### Screening of crystals that contain phosphorus for a target density

Calculations with LDA in SIESTA are made, candidate by candidate, to find which of 13 crystals that contain phosphorus reaches a density of 5.14 g/cm³ within 0.04 g/cm³.

Known values of mean atomic mass for all candidates are given in the following table.

| candidate | mean atomic mass (u) |
|---|---|
| Ba3Na3BiP2 (P-6) | 84 |
| In3As2P (C222) | 88 |
| ZnPbAsP (I2_12_12_1) | 95 |
| GaInP2 (P-4m2) | 62 |
| GaB2P3 (P3m1) | 31 |
| In4SbAsP2 (Pmm2) | 90 |
| NaScZn4P4 (P2/m) | 45 |
| Ga5As3P2 (R3m) | 64 |
| Ga2In3As4P (Imm2) | 81 |
| Ga2In2SbP3 (Amm2) | 73 |
| Cd2Sn2AsP3 (C2) | 79 |
| AlGa3As2P2 (Cm) | 56 |
| Ga4InSbP4 (R3m) | 64 |

Among crystals that contain phosphorus, a higher mean atomic mass has mostly gone with a higher density in earlier results. The choice of candidate is guided by this. For GaB2P3, the first candidate, a density of 3.64 g/cm³ is obtained. A higher mean atomic mass is sought because the last value is too low. The candidate Cd2Sn2AsP3 (79 u) is taken and gives 5.16 g/cm³. The target of 5.14 g/cm³ is met, so this is the crystal that was looked for.